The aim is to find, among 14 crystals that contain nitrogen, one with a density of 9.50 g/cm³ (tolerance 0.30 g/cm³). Each candidate is calculated in turn with MACE-MPA-0 in MACE.

Each candidate with its known mean atomic mass:

| candidate | structure | mean atomic mass (u) |
|---|---|---|
| WSiN2 | P3m1 | 60.0 |
| WMo3N4 | P2/m | 66.0 |
| TiNbN2 | P4/mmm | 42.2 |
| Hf2Mo3N5 | R-3m | 71.5 |
| Cr4CN3 | Pm-3m | 32.8 |
| Sc5GaN6 | P-3m1 | 31.5 |
| Al2Ga3As4N | R3m | 57.7 |
| Nb7MoN8 | Pmmm | 53.6 |
| Al7InN8 | P-3m1 | 26.0 |
| Cr2MoCN2 | Amm2 | 40.0 |
| Ni3Sn2IN | R3m | 79.2 |
| Sc2AlN3 | C2/m | 26.5 |
| Cr2MoN3 | Immm | 40.3 |
| AlGa2InP3N | Pm | 48.5 |

Following earlier results for crystals that contain nitrogen, in which a higher mean atomic mass mostly came with a higher density, the choice is made accordingly. For Nb7MoN8, the first candidate, the result is 8.10 g/cm³. Too low. Next is WMo3N4, with the higher mean atomic mass of 66.0 u, giving 11.03 g/cm³. The last two results, joined by a straight line, suggest a mean atomic mass of roughly 59.5 u. The remaining candidate nearest to it, WSiN2 at 60.0 u, yields 9.60 g/cm³. That is within tolerance. This crystal is the one looked for, and the search ends.